**Picking a crystal from crystals that contain magnesium to match a set maximum zone-centre phonon frequency without LO shift**

I want to find, among 8 crystals that contain magnesium, one with a maximum zone-centre phonon frequency without LO shift of 602 cm⁻¹ within 20 cm⁻¹. Each candidate is calculated separately with N12 in VASP 6.6.1. I start from the volumes per atom found in earlier calculations, listed here for each candidate.

| candidate | structure | volume per atom (Å³) |
|---|---|---|
| MgTiO3 | R3c | 10.0 |
| MgHgTe2 | I-42d | 34.2 |
| Mg2ZnCdO4 | R-3m | 10.1 |
| MgZnS2 | R-3m | 22.2 |
| MgHgS2 | R-3m | 23.6 |
| MgSiO3 | R3c | 8.2 |
| MgCu2GeSe4 | I-42m | 22.4 |
| MgAu2GeSe4 | I-42m | 25.3 |

Among crystals that contain magnesium, a larger volume per atom has mostly gone with a lower maximum zone-centre phonon frequency without LO shift in earlier results, and this guides my choice. I start with MgHgS2, whose maximum zone-centre phonon frequency without LO shift comes out as 381 cm⁻¹. The value is too low, so the next candidate is Mg2ZnCdO4, with a smaller volume per atom of 10.1 Å³. It yields 610 cm⁻¹. The result is within the tolerance, so this is the crystal I wanted.